Calculations with G0W0@PBEsol, performed in VASP, are used to determine the biaxial strain in the (001) plane at which TiO2 (I4_1/amd) attains a minimum direct gap of 3.868 eV, to within 0.010 eV. These calculations start from structures that had already been relaxed with PBE. The set of settings at which calculations were possible is limited to -1.2, 0, +1.2 and +2.4 %.

At +2.4 %, the initial run yields 3.804 eV. A value that is too low at an extreme setting leaves only one direction open. Accordingly, 0 % was examined next, and it gave 3.961 eV. The last two results, joined by a straight line, indicate a setting of about +1.4 %. The next run uses the closest available value, +1.2 %, and gives 3.871 eV. This value meets the target of 3.868 eV within the tolerance, so no further runs are required.